Among 13 crystals that contain selenium, I looked for one with a minimum direct gap of 1.15 eV to within 0.06 eV. The calculations were done with HSE06 in VASP 6.6.1, one candidate at a time. Before these calculations, the structures had been relaxed with PBE+D3(BJ).

The mean atomic mass of each candidate is already known and is listed below.

```
candidate    structure  mean atomic mass (u)
PtSnSe2S2         P2/m                 89.31
Al8Te2Se5S          Pm                 56.12
As2Se3            C2/m                 77.35
GaSe             P-6m2                 74.35
HfSe2             Pa-3                112.14
W3MoSe8           Pmm2                106.60
BiSbSe2Br2      P2_1/m                108.08
SeCl4       P2_12_12_1                 44.15
Bi4Te4SeS         C2/m                145.74
AlSbTeSe2          R3m                 86.86
Sn4Se3S5            Cm                 72.67
NbSe2Br2           P-1                 82.13
ZnSe            P6_222                 72.18
```

What helps here is that, for crystals that contain selenium, earlier results show a higher mean atomic mass mostly going with a smaller minimum direct gap. I picked candidates on that basis. The first candidate was GaSe, with a minimum direct gap of 1.67 eV. Too high, so the search moved to a higher mean atomic mass. The next candidate, PtSnSe2S2 with 89.31 u, gave 1.16 eV. That matches the target of 1.15 eV within the tolerance, so this is the crystal I was looking for. It took two runs to find it.